The task: find, among 10 crystals of the Cu3Au type, a crystal whose minimum optical phonon frequency is 168 cm⁻¹, within 3 cm⁻¹. Each candidate gets its own r2SCAN calculation in the unnamed plane-wave code.

Previous calculations supply the volume per atom for all candidates, which the table shows.

| candidate | volume per atom (Å³) |
|---|---|
| Ni3Ge | 11.02 |
| Cu3Pt | 12.51 |
| ScGa3 | 16.92 |
| CrPt3 | 14.79 |
| HfIr3 | 15.31 |
| FeNi3 | 10.85 |
| TiPt3 | 15.07 |
| Ag3Au | 17.30 |
| YPt3 | 17.18 |
| AlPt3 | 14.71 |

Earlier results for crystals of the Cu3Au type show that those with a larger volume per atom mostly have a lower minimum optical phonon frequency. We use this to guide the choice.

1. The first candidate is YPt3. It gives 118 cm⁻¹.
2. The result falls short, so we pick AlPt3, whose volume per atom is smaller at 14.71 Å³. We obtain 99 cm⁻¹.
3. The result for AlPt3 moves away from the target, against the rule of thumb, so the volume per atom does not decide everything. Since the value lies below the target, we move to a smaller volume per atom and take FeNi3, at 10.85 Å³. It yields 215 cm⁻¹.
4. Linear estimate: a volume per atom of about 12.41 Å³. Among the remaining crystals, Cu3Pt (12.51 Å³) comes nearest, and its result is 138 cm⁻¹.
5. Too low. A smaller volume per atom should help, so we try Ni3Ge (11.02 Å³) and get 170 cm⁻¹.

The result lies within the tolerance of the target, which makes this the crystal we seek.